## Adjustment of biaxial strain in the (001) plane to obtain a prescribed minimum direct gap for GeSiC2 (P-4m2)

It is to be determined at which biaxial strain in the (001) plane the minimum direct gap of GeSiC2 (P-4m2) reaches 3.19 eV, within 0.01 eV. This is answered by calculations with GFN1-xTB in tblite 0.8.0. Runs are possible at the following settings only: -2.25, -1.5, -0.75 and 0 %.

A first calculation at 0 % yields 3.14 eV. The first run was made at the extreme setting of the range, and the value obtained there was too low. Only settings on one side remain, so −1.5 % is run next. It gives 3.25 eV. A linear estimate places the target at about −0.68 %. Since −0.75 % is the nearest setting available, the next run is made there, with a result of 3.19 eV. This result is accepted as within the tolerance, and the search is concluded.

For reference, all runs are tabulated below in order of execution.

\begin{tabular}{lr}
\hline
strain (\%) & minimum direct gap (eV) \\
\hline
0 & 3.14 \\
-1.5 & 3.25 \\
-0.75 & 3.19 \\
\hline
\end{tabular}